At which strain along [11-20] under uniaxial stress does the density of Sr2Au2AsP (P-6m2) come to 7.78 g/cm³, within 0.01 g/cm³? I answered this with calculations using r2SCAN in GPAW 26.7.0. Only -1.2, 0, +1.2 and +2.4 % can be used as settings.

I started at +2.4 %, which gives 7.66 g/cm³.
I found the value to be too low. As stretching a crystal usually lowers its density, the next setting to try was 0 %, and it gave 7.74 g/cm³.
A linear estimate from the last two points gives about -1.2 %, so I chose the nearest available setting, -1.2 %. This yields 7.78 g/cm³.
This falls within the tolerance, which ends the search after three runs.